**Matching a desired effective electron mass across crystals that contain scandium**

Calculations with VASP at the mBJ level were carried out candidate by candidate to find which of 10 crystals that contain scandium has an effective electron mass of 0.9 mₑ within 0.1 mₑ. The crystal structures used in these calculations had previously been relaxed at the PBE level.

Table entries below give the band gap of each candidate as known from earlier calculations.

```
candidate           band gap (eV)
Sc4InN5 (I4/mmm)              1.2
YSc2Al2N5 (C2/m)              1.6
Sc2SiGeO7 (Cm)                5.7
Sc2TaNbO8 (Cmmm)              3.1
ScIn3O6 (R3)                  3.8
ScAuF4 (R-3m)                 2.4
Sc5AlN6 (R3)                  1.8
YSc2GaN4 (P4/mmm)             1.3
CaYScO4 (I4mm)                4.7
Sc2HfGeO7 (Cmc2_1)            3.0
```

The choice among the candidates is guided by earlier results for crystals that contain scandium, in which a larger band gap mostly came with a larger effective electron mass.

A first calculation for Sc2HfGeO7 gives 3.8 mₑ.

Being too high, this led us to a candidate with a smaller band gap, namely Sc4InN5 (1.2 eV), for which the calculation gives 0.4 mₑ.

A linear estimate from the last two results places the target near a band gap of 1.5 eV. The closest remaining candidate is YSc2Al2N5, with 1.6 eV. It gives 0.4 mₑ.

Since the result falls short of the target, we moved to a larger band gap and calculated ScAuF4 (2.4 eV), obtaining 0.9 mₑ.

With this result, the search has found the crystal it was looking for, after four runs.